# Adjustment of biaxial strain in the (0001) plane to obtain a prescribed minimum optical phonon frequency for AlN (wurtzite)

The target is a minimum optical phonon frequency of 261 cm⁻¹ for AlN (wurtzite), with an accepted deviation of 1 cm⁻¹. The required biaxial strain in the (0001) plane is found from a series of r2SCAN calculations in the unnamed code. Runs are possible at the following settings only: 0, +1.2, +2.4 and +3.6 %.

The initial setting is +1.2 %, for which the calculation gives 253 cm⁻¹. With the value too low and the direction unknown, the next run is placed at +2.4 %, where 257 cm⁻¹ is found. The last two runs are joined by a straight line, which meets the target at roughly +3.6 %. A run at +3.6 %, the nearest available setting, yields 261 cm⁻¹. The target is thereby met within the tolerance, so no further runs are made.